# Finding the biaxial strain in the (111) plane that gives W (bcc) the wanted in-plane stress

The question is at which biaxial strain in the (111) plane the in-plane stress of W (bcc) reaches -5.377 GPa, within 1.000 GPa. We answer it with MACE-MPA-0 calculations in MACE. Runs exist for -2, -1, +1 and +2 %. Those are the only settings we can pick from.

We start at +1 % and get 5.347 GPa. The value so far is too high. We know that more stretching needs more tensile stress, so the next setting should lie on the side that corrects this. That points to -2 %, which gives -12.391 GPa. A linear estimate from the last two points puts the target near -0.8 %. So we go to -1 %, the closest available setting, and get -5.916 GPa. This result is within the tolerance, which ends the search.

To keep track, the table below lists every run so far in the order it was carried out.

| strain (%) | in-plane stress (GPa) |
|---|---|
| 1 | 5.347 |
| -2 | -12.391 |
| -1 | -5.916 |